Question: at which strain along [0001] under uniaxial stress does the band gap of Al5BPN5 (P3m1) reach 1.491 eV, within 0.010 eV? The answer is obtained from LDA calculations in VASP. Calculations are available only at 0, +0.8, +1.6 and +2.4 %.

Starting at +2.4 %, the value obtained is 1.205 eV. The value from the first run, taken at the outermost setting, was too low. This left one side of the range open, and +0.8 % was tried next, with the result 1.395 eV. A straight line through the last two results puts the target near -0.01 %. At 0 %, the nearest setting available, the value is 1.492 eV. This meets the target within the tolerance. No further runs were made.